MgZn2TeSe2 (Cmc2_1): finding the share of Zn replaced by Cd that gives the wanted density

For MgZn2TeSe2 (Cmc2_1), at which share of Zn replaced by Cd does the density come to 4.98 g/cm³ within 0.01 g/cm³? This is settled by PBEsol calculations in VASP. Worth bearing in mind that runs are limited to 0, 25, 50, 75 and 100 %.

Starting at 25 %, the result is 4.86 g/cm³. The value is below the target. With only one point the direction is unknown, so we try 50 %, which gives 4.93 g/cm³. The last two runs, joined by a straight line, point to roughly 68 %. Running at 75 %, the nearest available, gives 4.98 g/cm³. Inside the tolerance, so no further runs are needed. Three runs in all.